We want the strain along [0001] under uniaxial stress at which the mean nearest-neighbour distance of Au5Sn (R32) reaches 2.9299 Å, within 0.0008 Å. HISS calculations in the unnamed code answer this. The runs exist for -0.75, 0, +0.75 and +1.5 %, and for no other settings.

At 0 % the calculation gives 2.9264 Å.

The value is too low. One run does not show which way to go, so we try +0.75 %. It gives 2.9199 Å.

Fit a straight line to the last two points. It predicts the target at about -0.40 %. At -0.75 %, the nearest setting, we obtain 2.9296 Å.

This is close enough. We end the search here.